The task is to find, among 14 crystals of space group Fmm2 that contain oxygen, one with a band gap of 5.3 eV, give or take 0.2 eV. Candidates are calculated one by one with PBEsol in VASP. For each candidate, the mean nearest-neighbour distance has already been calculated. Those values are as follows.

```
candidate      mean nearest-neighbour distance (Å)
Al4TeSeO2                                   2.1587
HfSi2SnO8                                   1.7153
Ca12Bi2Sb3PO3                               2.6345
ZrSi3O8                                     1.6446
BaZrHfSnO6                                  2.1523
Ca12BiSb3P2O3                               2.5994
Si3CO8                                      1.5071
La3GeN3O2                                   2.1336
Si3SnO8                                     1.6359
HfSi3O8                                     1.6423
Hf3SnO8                                     2.0305
Ba3Ti2O7                                    2.1319
Hf2SiGeO8                                   1.7496
Lu3GeN3O2                                   2.0176
```

For crystals of space group Fmm2 that contain oxygen, past results indicate that the mean nearest-neighbour distance and the band gap tend to move in opposite directions. A larger mean nearest-neighbour distance therefore points to a smaller band gap, which informs the next choice. For ZrSi3O8, the first crystal calculated, the band gap is 4.9 eV. The result falls short, pointing to a crystal with a smaller mean nearest-neighbour distance. We take Si3CO8, at 1.5071 Å, and obtain 5.4 eV. This is the crystal being sought, so the search ends here.